We want the volume per atom of Al2SbP (R3m) to come to 24.01 Å³, within 0.05 Å³, by changing the biaxial strain in the (11-20) plane. Calculations with PBEsol in VASP show when it does. Keep in mind that runs can be done at -2.4, -1.6, -0.8 and 0 % and nowhere in between.

A first run at 0 % gives 24.62 Å³. So far the result is too high. We know that stretching a crystal usually gives it more volume, so we move to -0.8 % and get 24.36 Å³. A linear estimate from the last two runs points to about -1.88 %, so we run at -1.6 %, the closest setting, and get 24.11 Å³. That step went the right way but not far enough, so we go on to -2.4 %. It gives 23.87 Å³. Here the search ends without a match. The results for -2.4 % and -1.6 % bracket 24.01 Å³, but neither is close enough. The best available is -1.6 %, giving 24.11 Å³. Straight-line interpolation puts the target at about -1.93 %.

For reference, the table gives every run in the order in which it was done.

| strain (%) | volume per atom (Å³) |
|---|---|
| 0 | 24.62 |
| -0.8 | 24.36 |
| -1.6 | 24.11 |
| -2.4 | 23.87 |